We sought the strain along [0001] under uniaxial stress at which the static permittivity of MgZnO2 (P-6m2) reaches 13.19 within 0.30, using PBEsol calculations in Quantum ESPRESSO. Calculations are available only at the following settings: -0.8, 0, +0.8 and +1.6 %.

The first run, at 0 %, gives 11.74. This is too low, and since the direction of change is not yet known, a second run was made at −0.8 %. It gives 10.72. The straight line through the last two points meets the target at roughly +1.14 %. We therefore ran +0.8 %, the nearest available setting, and obtained 13.30. The tolerance is thus satisfied, and the search terminates after three runs.